Using PBE in CP2K 2026.2, we look for the shear strain between [001] and [110] that gives SiO2 (rutile) a minimum direct gap of 5.50 eV, within 0.01 eV. All crystal structures were first relaxed with a different method, namely LDA, and then used in these calculations. We are restricted to the settings 0, +2.25, +4.5 and +6.75 %, since these are the only ones for which calculations can be run.

Starting at 0 %, we find 5.55 eV. A value that is too high at the very edge of the range leaves only one side to search. Of the settings on that side, +4.5 % comes next. It gives 5.50 eV. The target of 5.50 eV is thus met within the tolerance, and the search ends.